Here we search for the biaxial strain in the (100) plane at which the mean nearest-neighbour distance of TiTaSiGe (Pmmn) equals 2.565 Å to within 0.001 Å, using r2SCAN in VASP 6.6.1. The settings we can compute are limited to -1.2, 0, +1.2 and +2.4 %.

At +1.2 %, the first run gives 2.572 Å. The value so far is too high. Since stretching a crystal usually moves its atoms apart, the next setting to try is −1.2 %, which gave 2.565 Å. That is inside the tolerance for a target of 2.565 Å, so we stop after two runs.